Sought is the strain along [11-20] under uniaxial stress at which GaInAsN (R3m) has a transverse strain of -0.3 % (within 0.1 %). Calculations with PBEsol in VASP are used for this. No settings other than -3, -1.5, +1.5 and +3 % are accessible for the runs.

A starting run at -1.5 % yields 0.4 %. Because a crystal that is stretched in one direction usually shrinks across it, a value that is too high indicates on which side the next setting should lie. The setting +3 % was taken and yielded -0.8 %. From a straight line through the last two results, the target is expected near +1.1 %. The run is made at +1.5 % and gives -0.4 %. With this, the target of -0.3 % is met within the tolerance, and the search is ended.

The table below lists every run described above, in the order in which it was performed.

```
strain (%)	transverse strain (%)
-1.5	0.4
3	-0.8
1.5	-0.4
```